Which of 11 crystals of space group Pm-3m has a volume per atom of 28.0 Å³, within 0.7 Å³? The volume per atom is calculated for one candidate at a time with PET-OMat-S in UPET 0.3.1. For every candidate, the mean atomic mass is known in advance:

```
candidate	mean atomic mass (u)
Al8Pt3Ru5	81.65
Mg3CdO4	31.17
Mn3CuN	48.47
Fe3PdN	57.59
K3AuO	66.05
Pb4SeS3	125.49
Sr7CaTi8O24	35.51
NiPd3Si8	50.22
V3CdN	55.85
Y4P3N	57.82
Zr3TaC4	62.83
```

A guide for the search comes from earlier results for crystals of space group Pm-3m. Within this group, a higher mean atomic mass mostly goes with a larger volume per atom. The first candidate is Y4P3N, with a volume per atom of 21.0 Å³. Because the last result falls short of the target, Al8Pt3Ru5 is taken next for its higher mean atomic mass of 81.65 u. Its result is 13.7 Å³. With Al8Pt3Ru5 the value moved away from the target, contrary to the rule of thumb. The mean atomic mass evidently does not decide everything, and the search goes on. Because the last result falls short of the target, Pb4SeS3 is taken next for its higher mean atomic mass of 125.49 u. Its result is 27.9 Å³. The deviation is within the tolerance. The crystal sought has therefore been found after three runs.